At which strain along [001] under uniaxial stress does the volume per atom of HfTa4C5 (Immm) come to 11.40 Å³, within 0.01 Å³? The question was answered with PBE calculations carried out in GPAW. Runs are available at -1, -0.5, 0, +0.5 and +1 % and at no other settings, which means the setting in question can only be one of these.

At 0 %, the first value obtained is 11.46 Å³. It is known that stretching a crystal usually gives it more volume. With the current value too high, this pointed the search toward −1 %, and the run there gave 11.40 Å³. This lies within the tolerance, so the search ends here after two runs.